Calculations with PBEsol in VASP search 11 crystals that contain zirconium for a density of 2.4 g/cm³, within 0.2 g/cm³, one candidate at a time. Each candidate's mean atomic mass is known in advance, as the following table shows.

```
candidate,mean atomic mass (u)
Zr2HfCN2 (I4mm),67
ZrSiGe2O8 (P3m1),33
ZrHf2VO8 (Cmmm),52
ZrPt3Si4 (Pm),99
Zr8Al4CN3 (P-3m1),56
ZrWGe4O8 (P2/m),50
BaZrHfPbO6 (Pmmm),71
Zr4NbC3N2 (Imm2),52
SrZrSnPbO6 (P4/mmm),60
ZrAl2Cu (P4/nmm),52
ZrSn2Pb3O9 (Cmmm),73
```

Earlier results for crystals that contain zirconium show that those with a higher mean atomic mass mostly have a higher density, and this guides the choice of the next candidate.

The first candidate is Zr2HfCN2, and its density is 9.3 g/cm³. To bring the result down, the next candidate is ZrSiGe2O8, whose mean atomic mass of 33 u is lower. It gives 2.5 g/cm³. With this result, the search has found the crystal it looks for.